### Search for the biaxial strain in the (0001) plane that yields a target density in Al2Ga3SbAs4 (R3m)

A target density of 4.603 g/cm³ for Al2Ga3SbAs4 (R3m), within 0.010 g/cm³, is approached by varying the biaxial strain in the (0001) plane, with each run computed using PBEsol in VASP 6.6.1. The search was confined to the discrete settings 0, +0.8, +1.6 and +2.4 %.

At +2.4 %, a value of 4.581 g/cm³ is obtained. The current value was too low. Given that stretching a crystal usually lowers its density, a run at +0.8 % was carried out, and 4.692 g/cm³ was found. The results at +0.8 % and +2.4 % lie on either side of the target, so +1.6 % is chosen next. It yields 4.636 g/cm³. No setting meets the tolerance. The neighbouring settings +1.6 % and +2.4 % give results either side of the target of 4.603 g/cm³, but neither lies close enough. The nearer is +2.4 %, with 4.581 g/cm³, and a straight line between the two results reaches 4.603 g/cm³ at about +2.08 %.